The aim here is to find the thickness of a film with (11-20) faces at which AlBPN (P3m1) attains an ionisation energy of 5.21 eV, to within 0.02 eV. The ionisation energy is computed with PBEsol in VASP 6.6.1. The structures used here had previously been relaxed with r2SCAN. No settings other than 6.3, 7.9, 9.5 and 11.1 Å were considered in the runs.

We begin at 6.3 Å, where the calculation yields 5.30 eV.

Starting from an end setting, the search obtained a value above the target, so only settings on the opposite side remain under consideration. Of these, 7.9 Å is taken next and gives 5.22 eV.

This meets the target of 5.21 eV within the tolerance, which concludes the search after two runs.